Using VASP with r2SCAN, candidates among 8 films with (10-10) faces are calculated one by one until one has an ionisation energy of 4.4 eV, within 0.1 eV. The crystal structures were relaxed beforehand with PBEsol.

Earlier calculations give the band gap of each candidate:

```
candidate	crystal structure	film	band gap (eV)
CsRbCl2(10-10)	P-3m1	16.0 Å	5.26
InP(10-10)	wurtzite	7.2 Å	1.54
In3Sb2P(10-10)	–	12 Å, P at the surface	0.69
GaIn3N4(10-10)	–	12 Å, Ga at the surface	0.53
BaCl2(10-10)	–	14 Å, Cl at the surface	5.24
Ge3Sn(10-10)	P-3m1	14.4 Å, H-capped	0.39
Ba3ICl5(10-10)	–	14 Å, I at the surface	4.01
LiSbTe2(10-10)	P-3m1	14.8 Å	1.00
```

For films with (10-10) faces, earlier results link a larger band gap with a higher ionisation energy in most cases. Candidates are picked with this in mind.

1. The first calculation, for GaIn3N4(10-10), gives 5.6 eV.
2. To bring the value down, Ge3Sn(10-10) is chosen (band gap 0.39 eV, smaller). Result: 4.4 eV.

It meets the target of 4.4 eV. This is the crystal sought.